**Finding the pressure that gives InAlN2 (P-6m2) a chosen lattice parameter a**

We want to know at which pressure the lattice parameter a of InAlN2 (P-6m2) reaches 3.489 Å, within 0.004 Å. We answer this with r2SCAN calculations in VASP 6.6.1. Runs are available at 0, 4, 8 and 16 GPa and at no other settings.

Starting at 0 GPa, we get a result of 3.557 Å.

The value obtained so far is too high. Since pressure usually shortens the lattice parameters, the next run uses 8 GPa, which gives 3.520 Å.

At 16 GPa, the available setting closest to the linear estimate of 14.7 GPa from the last two runs, the result is 3.486 Å.

That is within the tolerance, and the search stops here, after three runs in total.